**Control of the mean nearest-neighbour distance of Zr4WC5 (R-3m) by way of the biaxial strain in the (0001) plane**

This search looks for the biaxial strain in the (0001) plane at which the mean nearest-neighbour distance of Zr4WC5 (R-3m) equals 2.284 Å, with a tolerance of 0.002 Å. The calculations are done with PBEsol in VASP. Only the settings -1, 0, +1 and +2 % can be computed.

A first calculation at +1 % yields 2.294 Å. The current result is too high, and stretching a crystal usually moves its atoms apart. This points to −1 % as the next setting. The run there gives 2.272 Å.

A straight line through the last two runs reaches the target at about +0.1 %. The nearest available setting is 0 %, which gives 2.283 Å. The search ends here, after three runs. The result is within the tolerance.